This section determines the biaxial strain in the (0001) plane at which Li2Ta3NbAg2O12 (R3) attains an in-plane stress of 1.47 GPa, with a tolerance of 0.40 GPa. All runs use PBEsol in VASP. The available runs are limited to -1.6, -0.8, +0.8 and +1.6 %.

The search starts at +1.6 %, where the value is 3.33 GPa.

The current value is too high. Since more stretching needs more tensile stress, the setting should move accordingly. The next run uses −0.8 %. Its value is −1.84 GPa.

A linear estimate from the last two runs puts the target near +0.74 %. We run at +0.8 %, the closest available setting, and obtain 1.73 GPa.

This lies within the tolerance. The search ends here.

For reference, the next table records every run in this section. The rows follow the order in which the runs were made.

| strain (%) | in-plane stress (GPa) |
|---|---|
| 1.6 | 3.33 |
| −0.8 | −1.84 |
| 0.8 | 1.73 |